Finding the strain along the line at right angles to a shortest lattice vector under uniaxial stress at which ZrPtS4 (single layer) reaches a target band gap

This part of the report searches for the strain along the line at right angles to a shortest lattice vector under uniaxial stress that gives ZrPtS4 (single layer) a band gap of 1.359 eV, within 0.010 eV, based on calculations with GLLB-SC in GPAW. Before these calculations, the structures of the crystals had been relaxed with a different method, PBEsol. Only the settings -2, -1, 0, +1 and +2 % were available for the runs.

The first run, at +2 %, gives 1.506 eV.

Run one used an end setting and came out too high. That leaves settings on one side only. Next is 0 %, which gives 1.361 eV.

That is within the tolerance, so this run concluded the search.